Finding the strain along [100] under uniaxial stress that gives KTlO (C2/m) a specified density

This problem asks for the strain along [100] under uniaxial stress that brings the density of KTlO (C2/m) to 5.935 g/cm³, within 0.005 g/cm³. Each run is an HSE06 calculation in VASP 6.6.1. Runs are possible at -0.8, 0, +0.8 and +1.6 %, and at no intermediate or other setting.

Starting at 0 %, the calculation gives 5.997 g/cm³.
The current value is too high. It is known that stretching a crystal usually lowers its density, so the search continues with +0.8 %, which yields 5.965 g/cm³.
A linear estimate from the last two results places the target at about +1.55 %. The closest setting available, +1.6 %, gives 5.933 g/cm³.
This is within the tolerance, and the search ends here.